The question for this entry: at which biaxial strain in the (010) plane does the band gap of LaSO (Cmce) reach 1.34 eV, within 0.01 eV? We answer it with PBEsol+D3(BJ) calculations in SIESTA. Calculations can be done at -3.6, -2.4, -1.2 and 0 %, and at no other setting.

The first run, at 0 %, gives 1.28 eV. Because the first run already used an extreme setting and its value was too low, the search can only move in one direction. We tried −2.4 % next, which gives 1.39 eV.

Fitting a straight line to the last two runs gives an estimate of about −1.3 %. We take −1.2 %, as close as we can get, and obtain 1.34 eV. The result lies within the tolerance, and we stop the search at this point.

The table below collects every run mentioned so far, kept in the order it was carried out.

| strain (%) | band gap (eV) |
|---|---|
| 0 | 1.28 |
| −2.4 | 1.39 |
| −1.2 | 1.34 |